Calculations with PBEsol in SIESTA 5.4.2 are used to find the pressure at which TaNbN2 (Cm) has a mean nearest-neighbour distance of 1.9672 Å, to within 0.0010 Å. No settings other than 0, 3, 6 and 12 GPa were considered in the runs.

Starting at 0 GPa, a value of 1.9735 Å is obtained. The result is too high, and pressure usually brings the atoms closer together. The next setting is therefore 6 GPa, for which 1.9612 Å is obtained.

The target is estimated at about 3.1 GPa by a straight line through the last two points. A run at 3 GPa, the nearest available setting, gives 1.9672 Å. This is within the tolerance, and the search is ended.